At which pressure does the lattice parameter b of In3TeSeS (Cm) reach 3.9746 Å, within 0.0070 Å? We answer this with r2SCAN+D3(BJ) calculations in VASP 6.6.1. Only 0, 1.5, 3 and 4.5 GPa are available as settings for the runs.

We start at 1.5 GPa and get 4.0260 Å.
With the value too high, we turn to 3 GPa, because pressure usually shortens the lattice parameters. This run gives 3.9877 Å.
The last step goes the right way but not far enough, so we continue to 4.5 GPa. It gives 3.9535 Å.
No setting reaches 3.9746 Å within the tolerance. The target lies between the results for 3 GPa and 4.5 GPa, but neither comes close enough. The closest is 3 GPa, with 3.9877 Å. A straight line between the two results reaches 3.9746 Å at about 3.6 GPa.